Among 12 films with (11-20) faces, the one with a surface energy of 0.81 J/m², within 0.08 J/m², was sought by calculating one candidate after another with PBEsol in VASP 6.6.1. Earlier calculations give the mean nearest-neighbour distance of every candidate, and these values are collected in the following table.

| candidate | crystal structure | film | mean nearest-neighbour distance (Å) |
|---|---|---|---|
| Al2GaAs2P(11-20) | P3m1 | 5.9 Å | 2.394 |
| Nb2CN(11-20) | P3m1 | 6.5 Å | 1.980 |
| HfTa(11-20) | R-3m | 7.6 Å | 2.867 |
| Ge4SnTe4S(11-20) | R3m | 6.3 Å | 2.630 |
| LiAlO2(11-20) | R-3m | 7.0 Å | 1.870 |
| SnPbSe2(11-20) | R-3m | 4.3 Å | 2.758 |
| VGe2Sb(11-20) | R3m | 5.4 Å | 2.510 |
| CoCu(11-20) | R-3m | 6.1 Å | 2.368 |
| ScTaC2(11-20) | R-3m | 4.8 Å | 2.156 |
| Y2MgC2(11-20) | P-6m2 | 3.7 Å | 2.361 |
| Hg2AsI(11-20) | R3m | 4.5 Å | 2.602 |
| MgHgTeSe(11-20) | P3m1 | 8.9 Å | 2.614 |

The choice of candidates was guided by a trend seen earlier for films with (11-20) faces: where the mean nearest-neighbour distance is larger, the surface energy is mostly lower.

1. The search begins with VGe2Sb(11-20), which gives a surface energy of 0.70 J/m².
2. To raise the value, the search moves to a smaller mean nearest-neighbour distance and takes Al2GaAs2P(11-20) (2.394 Å), which gives 0.86 J/m².

That matches 0.81 J/m² within the tolerance, so this crystal is the one being looked for.